**Tuning the lattice parameter b of Al4Ga3As6P (Cm) through the share of Ga replaced by In**

This search aims to find the share of Ga replaced by In at which Al4Ga3As6P (Cm) attains a lattice parameter b of 4.1731 Å, to within 0.0060 Å, using PBE calculations in SIESTA 5.4.2. Only the settings 0, 33.3, 66.7 and 100 % were available for the calculations, and any answer must be drawn from them.

A first calculation at 0 % gives 4.0527 Å. With the first run at a limit of the range and its value too low, the search could move in one direction only. It turned next to 66.7 %, and the result was 4.1344 Å.

The straight line through the two latest points crosses the target at about 98 %, and the nearest available setting, 100 %, yields 4.1757 Å. The result falls within the tolerance, which ends the search after three runs.